Search over biaxial strain in the (111) plane for a chosen mean nearest-neighbour distance in SiC (zinc blende)

The mean nearest-neighbour distance of SiC (zinc blende) is to be brought to 1.8857 Å (tolerance 0.0004 Å) by varying the biaxial strain in the (111) plane. Each run uses r2SCAN in VASP. Only the following settings are open for runs: -0.5, 0, +0.5 and +1 %.

Run 1, at -0.5 %, gives 1.8785 Å. With the value too low, 0 % is taken next, since stretching a crystal usually moves its atoms apart. Obtained: 1.8858 Å. The target was 1.8857 Å, and this result is within tolerance. Done.